The question is at which pressure the lattice parameter b of Se (C2/m) reaches 3.997 Å, within 0.030 Å. I approached it with rVV10 calculations in VASP. Calculations can only be run at the following settings: 0, 1, 2 and 3 GPa.

At 0 GPa, the calculation gives 4.057 Å. At this point the result is too high. It is known that pressure usually shortens the lattice parameters, so the search moves to 2 GPa. This gives 3.853 Å.

A straight line through the last two runs reaches the target at about 0.6 GPa. The nearest available setting is 1 GPa, which gave 3.929 Å. This concludes the search without success. The results for 0 GPa and 1 GPa lie on either side of the target of 3.997 Å, and no setting exists between them, but both miss the tolerance. Closest is 0 GPa, which gives 4.057 Å. Linear interpolation puts the target at approximately 0.5 GPa.